Strain along [1-100] under uniaxial stress and the volume per atom of Zn2CdTe3 (P3m1)

The strain along [1-100] under uniaxial stress is sought at which the volume per atom of Zn2CdTe3 (P3m1) comes to 31.553 Å³, to within 0.030 Å³. Runs use PBE with the unnamed plane-wave code. The answer is limited to the computed settings, which are -2, -1, 0, +1 and +2 %.

The first run, at 0 %, gives 31.672 Å³. So far the value is too high. It is known that stretching a crystal usually gives it more volume. Accordingly −1 % is tried next and yields 31.537 Å³. This value is close enough to 31.553 Å³, so no further runs are needed. Total: two runs. Interpolation between the runs puts the exact value of 31.553 Å³ at about −0.88 %.